Find the thickness of a hydrogen-capped film with (11-20) faces at which SiGe (P-6m2) has a band gap of 1.262 eV, within 0.050 eV. The runs use r2SCAN in GPAW 26.7.0. Only the settings 5.9, 7.8, 9.8 and 11.7 Å can be used for runs.

Run 1, at 5.9 Å, gives 2.220 eV.

Result of the first run: too high, at the end of the range. Hence the search continues on the one remaining side, with 9.8 Å, which gives 1.498 eV.

Right direction, but not far enough. Going on to 11.7 Å gives 1.277 eV.

This is within the tolerance, and the search stops here, after three runs.